Goal: find the shear strain between [001] and [110] at which the minimum direct gap of CdTe (zinc blende) equals 0.800 eV to within 0.004 eV. Method: r2SCAN+SOC calculations in VASP. All structures had first been relaxed with HSE06. The properties were then calculated with another method. Runs can be done at 0, +1.5, +3 and +4.5 %, and at no other setting.

Run 1 is at 0 % and gives 0.886 eV. The result of the first run, made at the edge of the range of settings, was above the target. This leaves settings on one side only. Of these, +3 % is run next, with the result 0.833 eV. A linear estimate from the last two runs puts the target near +4.9 %. We use the closest available setting, +4.5 %. It gives 0.803 eV. This lies within the tolerance around the target, and the search is complete after three runs.